Looking through crystals that contain titanium for a given band gap

I looked for a crystal among 9 crystals that contain titanium whose band gap is 3.0 eV, allowing 0.1 eV either way, using SCAN0 in VASP 6.6.1 on one candidate at a time. Before these calculations I relaxed the structures with r2SCAN.

The mean atomic mass is already known for every candidate and is listed below.

```json
[
  {"candidate": "HfTiO4 (Pmc2_1)", "mean atomic mass (u)": 48.39},
  {"candidate": "TiGeO4 (Pmc2_1)", "mean atomic mass (u)": 30.75},
  {"candidate": "SrTiO3 (R3c)", "mean atomic mass (u)": 36.70},
  {"candidate": "CdTiO3 (R3c)", "mean atomic mass (u)": 41.65},
  {"candidate": "MgTiO3 (R3c)", "mean atomic mass (u)": 24.03},
  {"candidate": "TiZnBr6 (R-3)", "mean atomic mass (u)": 74.08},
  {"candidate": "CaTiO3 (R3c)", "mean atomic mass (u)": 27.19},
  {"candidate": "TiZnF6 (R-3)", "mean atomic mass (u)": 28.40},
  {"candidate": "ZrTiO4 (Pmc2_1)", "mean atomic mass (u)": 33.85}
]
```

In earlier results for crystals that contain titanium, the mean atomic mass and the band gap mostly move in opposite directions, with a higher mean atomic mass usually meaning a smaller band gap. This guides my choice.

I start with TiGeO4, which gives 5.6 eV. Too high, so I move to a higher mean atomic mass and pick TiZnBr6 (74.08 u). The result is 2.9 eV. So this is the one, found after two runs.